## A search among crystals of two elements for a prescribed density

Using VASP at the BLYP level, we calculate the density of 9 crystals of two elements one at a time until a value of 3.788 g/cm³, within 0.100 g/cm³, is found.

Known values of the mean atomic mass for all candidates are summarised as follows.

| candidate | structure | mean atomic mass (u) |
|---|---|---|
| AlP | wurtzite | 29 |
| Al4C3 | R-3m | 21 |
| InP | wurtzite | 73 |
| GaP | wurtzite | 50 |
| SiO2 | C222_1 | 20 |
| AlRu | CsCl type | 64 |
| BP | wurtzite | 21 |
| NbAl | P4/mmm | 60 |
| Al4Ni | R-3m | 33 |

The choice of candidates is guided by the observation, from earlier results for crystals of two elements, that a higher mean atomic mass tends to coincide with a higher density.

1. We begin with NbAl, for which the density is 5.707 g/cm³.
2. The result is above the target, so AlP, with a lower mean atomic mass of 29 u, is calculated next and gives 2.234 g/cm³.
3. The result is below the target, so GaP, with a higher mean atomic mass of 50 u, is calculated next and gives 3.803 g/cm³.

This crystal thus satisfies the target, and the search ends after three runs in total.